We wish to know the strain along [0001] under uniaxial stress at which the band gap of GaCuO2 (R-3m) comes to 0.839 eV, give or take 0.010 eV. Calculations with LDA, carried out in CP2K, will settle the question. We are restricted to the settings 0, +1.2, +2.4 and +3.6 %, since runs are possible at these and at no others.

A first calculation at 0 % yields 0.915 eV. The opening run, at an extreme setting, gave too high a value. That leaves settings on a single side. Next is +2.4 %, with a result of 0.750 eV. From a linear estimate, about +1.1 % should hit the target. The closest available setting is +1.2 %, and its result is 0.832 eV. This is within the tolerance, so the search stops here.

The table that follows lists each run in turn, in the order in which it was made.

| strain (%) | band gap (eV) |
|---|---|
| 0 | 0.915 |
| 2.4 | 0.750 |
| 1.2 | 0.832 |